### Finding a crystal with a set substitution energy among lead-doped crystals

Using PBE in Quantum ESPRESSO, I calculate the substitution energy of one candidate at a time, looking among 15 lead-doped crystals for a value of 5.3 eV within 0.2 eV. I start from the changes in volume per atom of the candidates, which earlier calculations provide:

| candidate | crystal structure | defect | change in volume (%) |
|---|---|---|---|
| AlOs2W | Heusler | Pb-doped, cell of 32 atoms | 2.29 |
| AlInCdO4 | R3m | Pb-doped, cell of 28 atoms | 5.63 |
| GaAlN2 | R3m | Pb-doped, cell of 28 atoms | 4.29 |
| InAgS2 | I-42d | Pb-doped, cell of 32 atoms | 3.59 |
| ScAlN2 | C2/m | Pb-doped, cell of 24 atoms | 7.85 |
| TaNbCN | Pmm2 | Pb-doped, cell of 32 atoms | 2.89 |
| Y2Pt2BiSb | R3m | Pb-doped, cell of 24 atoms | 0.79 |
| InCuSeS | P3m1 | Pb-doped, cell of 36 atoms | 1.08 |
| Ti2AlN | P6_3/mmc | Pb-doped, cell of 32 atoms | 1.60 |
| Nb | bcc | Pb-doped, cell of 32 atoms | 0.86 |
| Sr2HfTiO6 | I4/m | Pb-doped, cell of 30 atoms | 0.33 |
| AlInCu2O4 | P-3m1 | Pb-doped, cell of 32 atoms | 7.28 |
| AlInP2 | R3m | Pb-doped, cell of 28 atoms | 1.51 |
| TiAs | P6_3/mmc | Pb-doped, cell of 32 atoms | 1.73 |
| InCuO2 | P6_3/mmc | Pb-doped, cell of 32 atoms | 2.83 |

Within lead-doped crystals, earlier results link a larger change in volume per atom to a higher substitution energy in most cases. I let this steer the search.

1. I start with Pb-doped AlOs2W, which gives 4.7 eV.
2. The result is below the target. Next is Pb-doped InCuO2, whose change in volume per atom is larger at 2.83 %. It gives 1.9 eV.
3. The result of Pb-doped InCuO2 moved away from the target, against the rule of thumb, so the change in volume per atom is not all that counts. Since the value falls short, I move to a larger change in volume per atom and choose Pb-doped AlInCu2O4 (7.28 %). The result is 5.2 eV.

That puts it within the tolerance of the target, so this is the crystal sought, found after three runs.